At which strain along [11-20] under uniaxial stress does the volume per atom of SnS2 (P6_3mc) reach 22.737 Å³, give or take 0.020 Å³? Calculations with r2SCAN+D3(BJ) in VASP can answer that. Results can be obtained for -2, -1, 0, +1 and +2 % and nothing in between.

The first run, at 0 %, gives 22.991 Å³.

The value so far is too high. Since stretching a crystal usually gives it more volume, the next setting to try is -1 %, which gives 22.867 Å³.

On a straight line through the last two points, the target sits at about -2.0 %. The closest setting available is -2 %, with a result of 22.745 Å³.

With this result inside the tolerance, the search is complete after three runs.

The table below lists every run described above, in the order in which they were made.

```
strain (%)  volume per atom (Å³)
0                         22.991
-1                        22.867
-2                        22.745
```